Reaching a target volume per atom for CaAlSi (P-6m2) by adjusting the biaxial strain in the (0001) plane

In this example we search for a value of the biaxial strain in the (0001) plane. At that value, the volume per atom of CaAlSi (P-6m2) should be 22.905 Å³, give or take 0.030 Å³. We use PBE in SIESTA for every run. Only the following settings can be chosen for a run: 0, +0.5, +1 and +1.5 %.

The first run is at 0 %. It gives 22.388 Å³. The current value is too low. Here the physics helps, since stretching a crystal usually gives it more volume. The next setting is therefore +1 %. It gives 22.734 Å³. Let us use a straight line through the last two results. It suggests about +1.49 %. The closest setting we can run is +1.5 %. The result there is 22.913 Å³. This is within the tolerance. So the search stops here.

Let us gather all the runs in one place. The table below shows them in the order they were made.

| strain (%) | volume per atom (Å³) |
|---|---|
| 0 | 22.388 |
| 1 | 22.734 |
| 1.5 | 22.913 |